Search over 9 crystals of three elements for an effective hole mass of 1.326 mₑ within 0.060 mₑ. Method: WC in FLEUR, one candidate per run. The crystal structures were relaxed beforehand with PBE. From earlier calculations, the candidates have the following band gaps.

```
candidate         band gap (eV)
PbClF (P4/nmm)              3.3
Li4AgI5 (I4/mmm)            1.4
YGaN2 (I4_1/amd)            1.6
LuAlO3 (R3c)                5.0
MgZnO2 (P-4m2)              1.8
AlIn3O6 (R3)                1.5
Mg2AsI (R3m)                0.6
Al4AsP3 (Amm2)              1.2
Sc4GaN5 (C2/m)              0.4
```

Earlier results for crystals of three elements show that those with a larger band gap mostly have a larger effective hole mass. This guides the choice. The first run, for Al4AsP3, gives 0.298 mₑ. The result is too low. PbClF, with the larger band gap of 3.3 eV, follows and gives 1.526 mₑ. Too high. Next is MgZnO2, whose band gap is smaller (1.8 eV). Result: 0.792 mₑ. Result: none found. The results so far and the search rule place the wanted band gap between 1.8 eV and 3.3 eV, but no untried candidate lies in that range. Closest: PbClF, with 1.526 mₑ.